## Finding the biaxial strain in the (001) plane that gives Mg5ZnO6 (C2/m) the wanted density

At what biaxial strain in the (001) plane does the density of Mg5ZnO6 (C2/m) come to 4.211 g/cm³ (within 0.010 g/cm³)? To find out, we ran rigid-ion Morse calculations in LAMMPS. Only a fixed set of settings is available for runs, namely -2.4, -1.2, 0, +1.2 and +2.4 %.

The first run, at 0 %, gives 4.144 g/cm³.

Given that stretching a crystal usually lowers its density, and with the last value too low, the search moves on to −1.2 %. That run gives 4.208 g/cm³.

This is close enough to 4.211 g/cm³: −1.2 % gives 4.208 g/cm³. That makes two runs altogether.